Finding the biaxial strain in the (11-20) plane at which Cd4Hg2SeS5 (P3m1) reaches a wanted volume per atom

At which biaxial strain in the (11-20) plane does the volume per atom of Cd4Hg2SeS5 (P3m1) reach 26.3 Å³, within 0.1 Å³? We answer this with PBEsol calculations in Quantum ESPRESSO 7.5. Runs can be performed at 0, +1.5, +3 and +4.5 %, but not at any intermediate setting.

A first run at +1.5 % gives 25.9 Å³. The value we have is too low, and stretching a crystal usually gives it more volume. This places the next run at +4.5 %, which returns 26.7 Å³. Fitting a straight line to the last two runs gives about +3.0 %. Running at +3 %, the nearest setting, yields 26.3 Å³. This matches the target of 26.3 Å³ within the tolerance, so the search ends.